This search concerned the strain along [001] under uniaxial stress needed for BaZr2PbO6 (Pmm2) to reach a density of 7.342 g/cm³, within 0.007 g/cm³. The density was calculated with LDA, using GPAW. Runs could be performed only at -1.5, 0, +1.5 and +3 %.

A first run was made at -1.5 % and gave 7.396 g/cm³. At this stage the result was too high. It is known that stretching a crystal usually lowers its density, so the search moved to +1.5 %. There the value was 7.297 g/cm³. Drawing a straight line through the last two results placed the target near +0.1 %. The closest setting available was 0 %, and it gave 7.345 g/cm³. This met the target within the tolerance, which concluded the search.